The task is to set the pressure so that the volume per atom of HfSeS (P-3m1) is 21.524 Å³, give or take 0.200 Å³. We use PET-OMat-S+D3(BJ) calculations in UPET. Only the following settings are possible for the runs: 0, 2, 4 and 8 GPa.

The first result, at 0 GPa, is 22.885 Å³.

The value so far is too high. We know that pressure lowers the volume per atom. So the next run used 2 GPa. It gave 21.843 Å³.

The last change was in the right direction. It was not enough, so we go on to 8 GPa. This gives 19.950 Å³.

Since the target is between the values at 2 GPa and 8 GPa, we run at 4 GPa. This gives 21.083 Å³.

The settings 2 GPa and 4 GPa are neighbours. The target of 21.524 Å³ lies between their results. Neither result is within the tolerance. The closest one is 2 GPa, with 21.843 Å³. A straight line between the two results reaches the target at about 2.8 GPa.